We seek the share of Ge replaced by Si at which Ge (diamond) attains a Debye temperature of 563 K, within 10 K, using PBE calculations in VASP 6.6.1. Calculations are, however, available only at 25, 62.5, 87.5 and 100 %, so the answer must be drawn from these settings alone.

Starting at 25 %, one obtains 394 K. 87.5 % is taken next, because the first run, made at the outermost setting, returned a value that was too low and so left only one direction open. The value at 87.5 % is 570 K. With the target met to within the tolerance, nothing further is required.